Among 9 crystals that contain magnesium, a crystal with an elastic constant C11 of 151.00 GPa within 5.00 GPa is sought. The elastic constant C11 is calculated for one candidate at a time, with MACE-MPA-0 in MACE 0.3.16.

The volume per atom of each candidate is known from earlier calculations and is listed below.

\begin{tabular}{lr}
\hline
candidate & volume per atom (Å³) \\
\hline
MgGaCu2 (I-4m2) & 14.416 \\
MgAl4PbO8 (F-43m) & 11.015 \\
MgCr4O8 (F-43m) & 11.236 \\
Mg3ZnSn2O8 (R-3m) & 11.703 \\
Ca2MgP2O8 (R-3m) & 11.374 \\
Mg2ZnCuO4 (P4/mmm) & 9.775 \\
MgZnGe2Sb4 (I-4) & 30.823 \\
Mg2Pd (P6\_222) & 19.296 \\
Mg2ZnAg3 (R-3m) & 18.922 \\
\hline
\end{tabular}

Earlier results for crystals that contain magnesium show that those with a larger volume per atom mostly have a lower elastic constant C11. For crystals that contain magnesium, this is used to guide the choice.

For Mg2ZnCuO4, the first candidate, an elastic constant C11 of 235.68 GPa is obtained.

As the last value lies above the target, Mg2ZnAg3, with a larger volume per atom of 18.922 Å³, follows. It yields 116.83 GPa.

A straight line through the last two results puts the target at a volume per atom of about 16.292 Å³. Of the remaining candidates, MgGaCu2 comes nearest (14.416 Å³) and gives 99.69 GPa.

For MgGaCu2, the result departs from the target, against the expected tendency. This shows that more than the volume per atom is involved. The search proceeds. A smaller volume per atom is sought because the last value is too low. The candidate MgCr4O8 (11.236 Å³) is taken and gives 152.78 GPa.

The crystal sought is thereby found, and no further candidates are examined.